## ScMn2CuS4 (P4/mmm): finding the right pressure for a target lattice parameter a

We want the lattice parameter a of ScMn2CuS4 (P4/mmm) at 4.25 Å, within 0.01 Å, and need the pressure that gets us there. Method: MACE-MPA-0, program: MACE 0.3.16. The available settings are limited to 0, 2, 4 and 8 GPa, and the answer must be sought among these.

At 0 GPa the first run comes out at 4.40 Å. 4 GPa is the next setting to try, since the current value is too high and pressure usually shortens the lattice parameters. It comes out at 4.32 Å.

A straight line through the last two runs hits the target at about 7.5 GPa. The nearest available setting is 8 GPa, which gives 4.25 Å. 8 GPa does it, with 4.25 Å. That is three runs in total.